## Target strain normal to the plane of Si3Sn7 (Imm2) and the corresponding biaxial strain in the (001) plane

This memo sets out a search for the biaxial strain in the (001) plane giving Si3Sn7 (Imm2) a strain normal to the plane of 2.512 % within 0.200 %, using PBEsol calculations in VASP 6.6.1. For this study, calculations are possible at -2, -1, +1 and +2 % and at no other setting.

The initial run was made at -1 % and gave 1.204 %.

The result stands too low, and a crystal that is stretched in a plane usually gets thinner across it. On that basis -2 % is chosen next and gives 2.416 %. The result is within tolerance of the target of 2.512 %, and the search closes here.